Among 13 crystals that contain tin, we seek one with a bulk modulus of 169.6 GPa to within 6.0 GPa, calculating the bulk modulus with rigid-ion Morse in LAMMPS for one candidate at a time.

For each candidate, the volume per atom is already available from earlier calculations and is reported below.

```
candidate     structure  volume per atom (Å³)
GeSnO4            F-43m                24.675
SiGe2SnO8          Cmm2                 9.732
Mg2Zn2SiSnO8       C2/m                10.707
Sr2ZrSnO6          P4mm                13.954
Ti2GeSnO8           P-1                10.544
TiSiSn2O8          Immm                10.640
SnSiO4            F-43m                22.533
SrCaSn2O6        P4/mmm                13.203
BaSrTiSnO6        F-43m                13.079
Ba2TiSnO6         Fm-3m                13.399
SiGeSn2O8         P-4m2                23.587
Zn4SiSnO8           I-4                12.378
ZrMn2SnO6            R3                12.086
```

Previous results for crystals that contain tin reveal an inverse correlation: those with a larger volume per atom mostly exhibit a lower bulk modulus. This informs the order of evaluation.

1. The first candidate, SiGe2SnO8, gives a bulk modulus of 270.1 GPa.
2. As this exceeds the target, a crystal with a larger volume per atom is chosen next: SiGeSn2O8, with 23.587 Å³, which gives 95.1 GPa.
3. The result is below the target, so Sr2ZrSnO6, with a smaller volume per atom of 13.954 Å³, is calculated next and gives 168.3 GPa.

Agreement with 169.6 GPa is achieved within the tolerance, identifying this crystal as the one sought.